## Adjusting biaxial strain in the (100) plane to reach a set mean nearest-neighbour distance for ZnCd2Te2Se (Imm2)

This section looks for the biaxial strain in the (100) plane at which the mean nearest-neighbour distance of ZnCd2Te2Se (Imm2) is 2.7067 Å, within 0.0010 Å. All runs use SevenNet-0 in SevenNet. The accessible settings are limited to 0, +1, +2 and +3 %, and no intermediate values can be run.

A first run at 0 % yields 2.6993 Å. Because stretching a crystal usually moves its atoms apart, a value that is too low indicates which side to search next. The choice is +1 %, giving 2.7069 Å. With 2.7069 Å, the run at +1 % meets the target. In total, two runs were made. By interpolation, the setting for exactly 2.7067 Å is about +0.97 %.